## Tuning the lattice parameter c of Cu3AsSe4 (I-42m) by pressure

This search concerned the pressure needed for Cu3AsSe4 (I-42m) to reach a lattice parameter c of 10.73 Å, within 0.01 Å. The lattice parameter c was calculated with LDA, using SIESTA 5.4.2. Runs could be performed only at 0, 1.5, 3 and 6 GPa.

The first value obtained, at 0 GPa, was 11.00 Å. The value so far was too high. Since pressure usually shortens the lattice parameters, the next run used 1.5 GPa, which gave 10.92 Å. Drawing a straight line through the last two results placed the target near 5.1 GPa. The closest setting available was 6 GPa, and it gave 10.73 Å. Since this fell within the tolerance, the search stopped after three runs.

The runs were recorded as follows, listed in the order of execution.

```json
[
  {"pressure (GPa)": 0, "c (Å)": 11.00},
  {"pressure (GPa)": 1.5, "c (Å)": 10.92},
  {"pressure (GPa)": 6, "c (Å)": 10.73}
]
```